## Locating the biaxial strain in its plane at which WTe2 (single layer) attains a target mean nearest-neighbour distance

For WTe2 (single layer), the biaxial strain in its plane required for a mean nearest-neighbour distance of 2.738 Å within 0.001 Å is located by successive r2SCAN runs in GPAW 26.7.0. Calculations are available only at the following settings: 0, +1, +2 and +3 %.

At 0 %, the initial calculation yields 2.724 Å. The current value is too low. Since stretching a crystal usually moves its atoms apart, the next run uses +1 % and gives 2.731 Å. Taking the last two results as linear gives about +2.0 % for the target. The nearest available setting is +2 %, with 2.738 Å. This meets the target of 2.738 Å within tolerance, and the search stops.